We look among 10 crystals that contain oxygen for a band gap of 5.93 eV, within 0.20 eV. The band gap is computed for a single candidate at a time, using RPBE in the unnamed code. We already know the mean atomic mass of all candidates. Here it is.

| candidate | structure | mean atomic mass (u) |
|---|---|---|
| BaTiO3 | R3m | 46.6 |
| ZrO2 | P4_2/mnm | 41.1 |
| WSiO4 | Cmmm | 46.0 |
| ZrO2 | Pca2_1 | 41.1 |
| SiGeO4 | Cmmm | 27.5 |
| CaSO4 | F-43m | 22.7 |
| Ba2FeMoO6 | Fm-3m | 52.2 |
| LiAlO2 | R-3m | 16.5 |
| Al2GaInO6 | R3 | 33.5 |
| Ba2ZnMoO6 | Fm-3m | 53.2 |

Among crystals that contain oxygen, a higher mean atomic mass mostly goes with a smaller band gap, according to earlier results. The search uses this to pick the next candidate.

The search begins with CaSO4. The calculation gives 4.76 eV. Too low. LiAlO2 has a lower mean atomic mass, namely 16.5 u, so it comes next. It gives 5.97 eV. That is close enough to 5.93 eV. The search among the crystals ends here.